Among 14 films with (100) faces, a crystal with a surface energy of 1.32 J/m² is sought, within a tolerance of 0.04 J/m². Each candidate is calculated in turn, with PET-OMat-S+D3(BJ) in UPET 0.3.1. The mean nearest-neighbour distance of each candidate is known from earlier calculations and is listed below.

| candidate | crystal structure | film | mean nearest-neighbour distance (Å) |
|---|---|---|---|
| PbO2(100) | Pbcn | 10.1 Å | 2.1465 |
| AlGa4As5(100) | I-4 | 9.0 Å | 2.5040 |
| Hg5Te3Se2(100) | C2 | 15.4 Å | 2.6580 |
| AlGa2Sb2As(100) | Imm2 | 8.6 Å | 2.5609 |
| BaCdSbF(100) | P4/nmm | 4.6 Å | 2.7025 |
| ZnHg4Te5(100) | Imm2 | 9.0 Å | 2.7210 |
| AlGa2As2N(100) | I-4m2 | 3.8 Å | 2.1562 |
| AlInP2(100) | P-4m2 | 6.0 Å | 2.4292 |
| BiVO4(100) | I4_1/amd | 3.7 Å | 1.8283 |
| Si2CN4(100) | Aea2 | 13.8 Å | 1.4888 |
| SiGeO4(100) | P-42_1m | 6.5 Å | 1.7710 |
| AlGa2SbAs2(100) | I-4m2 | 4.2 Å | 2.4623 |
| MgCd4TeS4(100) | I-4m2 | 6.4 Å | 2.5104 |
| CoIrSi2(100) | P2_1 | 9.2 Å | 2.3046 |

Among films with (100) faces, a larger mean nearest-neighbour distance has in earlier results mostly gone with a lower surface energy, and the selection is made accordingly.

The search began with AlGa2SbAs2(100). Its surface energy came out as 0.67 J/m². The result falls short of the target. The next candidate is therefore PbO2(100), whose mean nearest-neighbour distance is smaller at 2.1465 Å. Its result was 1.32 J/m². This identifies the crystal in question, and no further candidates were examined.